The task is to find, among 10 crystals with the Heusler structure, one with a volume per atom of 20.62 Å³, to within 0.20 Å³. Each candidate needs its own r2SCAN calculation in the unnamed code.

The table below lists the mean atomic mass of every candidate, which is already known.

| candidate | mean atomic mass (u) |
|---|---|
| HfAlNi2 | 81 |
| TaRu2Sn | 125 |
| ZrAlNi2 | 59 |
| LiNi2Ge | 49 |
| TiAlNi2 | 48 |
| AlRu2W | 103 |
| LaTiPt2 | 144 |
| Ti2VPt | 85 |
| Al2CoIr | 76 |
| ZnFeCo2 | 60 |

For crystals with the Heusler structure, previous calculations show that mean atomic mass and volume per atom mostly rise together. A higher mean atomic mass thus points to a larger volume per atom, and we choose accordingly.

TaRu2Sn comes first, with a volume per atom of 15.97 Å³.

Since the value falls short of the target, LaTiPt2 comes next, with a higher mean atomic mass of 144 u. It gives 20.52 Å³.

The value is close enough to 20.62 Å³, so this crystal is the answer.